Finding a target effective hole mass among crystals of two elements

The goal here is to find, among 9 crystals of two elements, one with an effective hole mass of 0.829 mₑ, within 0.070 mₑ. Candidates were calculated one after another with PBEsol in GPAW 26.7.0. Structures were relaxed with r2SCAN first, and the properties were then calculated on those fixed structures with a different method.

The band gap of each candidate is known from earlier calculations and listed below.

| candidate | structure | band gap (eV) |
|---|---|---|
| Si3P4 | P-43m | 0.325 |
| CaCl2 | rutile | 5.221 |
| Ge7C5 | R3 | 0.501 |
| Y2O3 | P-3m1 | 4.108 |
| PbCl2 | Pnma | 3.708 |
| ZnS | P6_3mc | 2.041 |
| Sn3P4 | P-43m | 0.851 |
| Si5Ge7 | R3 | 0.303 |
| GeTe | R3m | 0.515 |

Among crystals of two elements, a larger band gap has mostly gone with a larger effective hole mass in earlier results, and the search uses this.

1. Starting with Si3P4, the calculated effective hole mass is 0.296 mₑ.
2. Since the value is too low, the next candidate should have a larger band gap. That is ZnS, at 2.041 eV, and it yields 0.384 mₑ.
3. That is too low, so a crystal with a larger band gap comes next: Y2O3, with a band gap of 4.108 eV. It gives 0.870 mₑ.

That settles it. This crystal is the one looked for, after three runs in total.